We now seek, among 11 crystals that contain zinc, a crystal with a band gap of 3.7 eV, allowing 0.1 eV. The band gap is obtained with HSE06 in VASP for one candidate after another. A word on the structures: they were relaxed with r2SCAN before the calculations reported here.

The mean atomic mass is already known for all candidates. It is listed in the following table.

| candidate | structure | mean atomic mass (u) |
|---|---|---|
| Zn3Hg2TeS4 | R3m | 85.32 |
| ZnAu2SiS4 | Pmn2_1 | 76.96 |
| ZnHg3Te4 | Cmmm | 147.19 |
| ZnSnAs2 | Amm2 | 83.48 |
| ZnMoN2 | P6_3/mmc | 47.34 |
| Zn5TeS4 | I-4m2 | 58.27 |
| Mg2Zn5CdO8 | Pm | 38.49 |
| LaZnPO | R-3m | 62.82 |
| ZnGeO2 | Cmmm | 42.50 |
| CdZnS2 | I-42d | 60.48 |
| ScZn4AlO7 | P6_3/mmc | 34.27 |

In earlier results for crystals that contain zinc, the crystals whose mean atomic mass is higher mostly have a band gap that is smaller. This trend guides the choice.

The first candidate is ZnAu2SiS4, whose band gap comes out as 2.5 eV.

The value falls short, so we pick ZnMoN2, whose mean atomic mass is lower at 47.34 u. It yields 1.0 eV.

Against expectation, ZnMoN2 ends up further from the target. The mean atomic mass is a guide, not a law, and the search continues. To bring the value up, we move to a lower mean atomic mass and take ScZn4AlO7, at 34.27 u. The calculation gives 3.7 eV.

The result meets the target of 3.7 eV within the tolerance, and this crystal is the one sought.